We want the biaxial strain in the (001) plane at which HfTi3O8 (P2/m) has a minimum direct gap of 2.044 eV, give or take 0.008 eV. The runs below use PBE in Quantum ESPRESSO. You can't pick an arbitrary value here. Runs are possible only at -2.4, -1.2, 0, +1.2 and +2.4 %.

At 0 % the result is 1.994 eV. This falls short of the target. To find out which way to move, the next run is at +1.2 %, and it comes out at 1.979 eV. The change went the wrong way, so the next setting is −1.2 %, on the other side, giving 2.045 eV. That meets the target within the tolerance, and the search ends here. Between the runs, 2.044 eV itself would be hit at around −1.18 %.